## A search for a wanted density among crystals that contain oxygen

This search covers 12 crystals that contain oxygen. The target density is 4.0 g/cm³, with a tolerance of 0.1 g/cm³. One candidate at a time is calculated with rigid-ion Morse, using LAMMPS 22 Jul 2025. The mean atomic mass of all candidates is already available. It is listed below.

| candidate | structure | mean atomic mass (u) |
|---|---|---|
| ZnCoO2 | Cm | 39.08 |
| Mg3MnO4 | C2/m | 23.98 |
| CaZn6O7 | Imm2 | 38.88 |
| CaZnSn2O6 | R3 | 43.89 |
| Ti3SiO8 | Immm | 24.97 |
| SrMgO2 | R-3m | 35.98 |
| Zr2CoNiO6 | R3 | 39.61 |
| Ti3GeO8 | Immm | 28.69 |
| ZrSiGe2O8 | Pm | 32.71 |
| GeSnO4 | Cmmm | 42.56 |
| Ba3ZrTi2O9 | P4/mmm | 49.53 |
| Zr2SiSnO8 | Imm2 | 38.10 |

We use a rule from earlier results for crystals that contain oxygen. In these crystals, the density mostly rises with the mean atomic mass. So a higher mean atomic mass points to a higher density.

We start with GeSnO4. The calculation gives 6.6 g/cm³.

Since the result is too high, the next candidate has a lower mean atomic mass. It is Ti3SiO8, whose mean atomic mass is 24.97 u. The calculation gives 4.2 g/cm³.

The result is too high. The search moves to a lower mean atomic mass. The next candidate is Mg3MnO4, at 23.98 u. It yields 4.0 g/cm³.

The value meets the target of 4.0 g/cm³. The search ends with this crystal.